We look for the biaxial strain in the (010) plane at which Si3Ge2SnN8 (Pm) has a band gap of 2.32 eV. A difference of 0.03 eV is allowed. The runs use PBE in the unnamed code. Only a fixed set of settings can be used. These are -2.4, -1.2, 0, +1.2 and +2.4 %.

The first setting is +2.4 %. It gives 1.88 eV.
The first run already sat at an end of the range and came out too low. So the search can only move in one direction. We try +1.2 % next. It gives 2.13 eV.
The linear estimate from the last two runs is about +0.3 %. The closest setting we can use is 0 %. There the result is 2.33 eV.
The value matches 2.32 eV within the tolerance, and no further run is needed.